Finding the pressure that gives LaAl3Au (I4mm) a chosen lattice parameter a

This section searches for the pressure that gives LaAl3Au (I4mm) a lattice parameter a of 4.3470 Å, within 0.0050 Å, using MACE-MPA-0 in MACE 0.3.16. The available settings are 0, 1.5, 3 and 6 GPa. Calculations at any other setting cannot be requested.

A first run at 0 GPa yields 4.4013 Å. So far the result is too high, and pressure usually shortens the lattice parameters. The search therefore moves to 1.5 GPa, on the side that corrects this, and obtains 4.3731 Å. Fitting a straight line to the last two runs places the target at about 2.9 GPa. We take 3 GPa, the nearest available setting, which yields 4.3474 Å. With that, the target is reached within the tolerance and the workflow stops.